Calculations with PET-OMat-S in UPET were used to determine at which strain along [001] under uniaxial stress the volume per atom of NbVO4 (I-4m2) came to 12.87 Å³, within 0.01 Å³. Only the settings -2.25, -1.5, -0.75 and 0 % were available for the runs.

At 0 %, the first run gave 12.92 Å³.

Because stretching a crystal usually gives it more volume, and the value obtained so far was too high, the appropriate next setting was -0.75 %. It gave 12.87 Å³.

The run at -0.75 % gave 12.87 Å³, which met the target of 12.87 Å³ after two runs in all.